### Tuning the volume per atom of InAlN2 (P-6m2) by pressure

The aim is the pressure that brings the volume per atom of InAlN2 (P-6m2) to 12.393 Å³ within 0.050 Å³. The calculations use SCAN in VASP. Calculations are available only at 0, 4, 8 and 16 GPa.

At 0 GPa, the first calculation yields 12.560 Å³. It is known that pressure lowers the volume per atom. As the result was too high, the search moved to 4 GPa and obtained 12.291 Å³. Neither 0 GPa nor 4 GPa reaches 12.393 Å³ within the tolerance, although the two neighbouring settings bracket it. A linear fit through both results gives about 2.5 GPa. The best available setting is 4 GPa, with 12.291 Å³.